Among 11 films with (11-20) faces, I want one whose ionisation energy is 5.5 eV, within 0.1 eV. I run PBEsol in Quantum ESPRESSO, one candidate after another.

Earlier calculations give the band gap of each candidate:

| candidate | crystal structure | film | band gap (eV) |
|---|---|---|---|
| MgZn3CdS5(11-20) | R3m | 7.8 Å | 2.39 |
| Zn3Cd2Te2S3(11-20) | R3m | 4.1 Å | 2.49 |
| SrCdF4(11-20) | R-3m | 5.9 Å | 3.86 |
| InCuSe2(11-20) | R3m | 4.1 Å | 1.27 |
| AlGaSbP(11-20) | P3m1 | 4.1 Å | 1.55 |
| AlInS3(11-20) | R3c | 6.3 Å | 1.24 |
| MgZnO2(11-20) | – | 8 Å, Zn at the surface | 1.94 |
| MgCd2S3(11-20) | P3m1 | 6.1 Å | 2.15 |
| ZnCdSe2(11-20) | R3m | 8.3 Å | 1.57 |
| ZnHgS2(11-20) | P3m1 | 7.9 Å | 1.51 |
| Ga3Sb2As(11-20) | P3m1 | 4.2 Å | 1.09 |

I rely on a trend seen in earlier results for films with (11-20) faces: a larger band gap usually means a higher ionisation energy. I begin with Zn3Cd2Te2S3(11-20) and get an ionisation energy of 5.8 eV. Too high. Moving to a smaller band gap, the next choice is MgZnO2(11-20) (1.94 eV), which yields 5.5 eV. That is the crystal sought. I needed two runs to find it.